Which of 10 crystals of space group P-3m1 has a longitudinal speed of sound of 6.868 km/s, within 0.200 km/s? To find out, we calculate the longitudinal speed of sound for one candidate after another with SevenNet-l3i5 in SevenNet. The following table lists the mean atomic mass of all candidates, which is already available.

<table>
<tr><th>candidate</th><th>mean atomic mass (u)</th></tr>
<tr><td>Ta2Co9W</td><td>89.7</td></tr>
<tr><td>ScGa2InS6</td><td>49.2</td></tr>
<tr><td>Gd8SeS3O8</td><td>78.1</td></tr>
<tr><td>CrCoTe2</td><td>91.5</td></tr>
<tr><td>Ti3Ni2</td><td>52.2</td></tr>
<tr><td>TiMoN2</td><td>43.0</td></tr>
<tr><td>ZrWN2</td><td>75.8</td></tr>
<tr><td>CdPb2Te3</td><td>151.6</td></tr>
<tr><td>ScGa2InO6</td><td>39.5</td></tr>
<tr><td>ScGa2InSe6</td><td>77.3</td></tr>
</table>

The choice is guided by a pattern seen in earlier results for crystals of space group P-3m1: a higher mean atomic mass mostly comes with a lower longitudinal speed of sound.

For Gd8SeS3O8, the first candidate, the calculation yields 4.873 km/s.

Because the result is too low, we choose ScGa2InO6 next, whose mean atomic mass of 39.5 u is lower. Its value is 6.931 km/s.

With this result the search is complete, as this crystal is the one we set out to find.